## Finding the pressure that gives CS14 (R-3m) a set band gap

The task was to find the pressure that brought the band gap of CS14 (R-3m) to 3.567 eV, within 0.009 eV. Calculations were done with HSE06+D3 in VASP. The available runs covered 0, 0.5, 1 and 2 GPa and no other settings.

At 0 GPa, the first result was 3.632 eV.

Because the first run, at an extreme setting, already gave a value that was too high, the search could only move in one direction. 1 GPa came next and gave 3.531 eV.

Following a straight line through the previous two runs to about 0.64 GPa, we ran at the nearest setting, 0.5 GPa, and obtained 3.566 eV.

That result lay close enough to the target of 3.567 eV, so no further runs were made.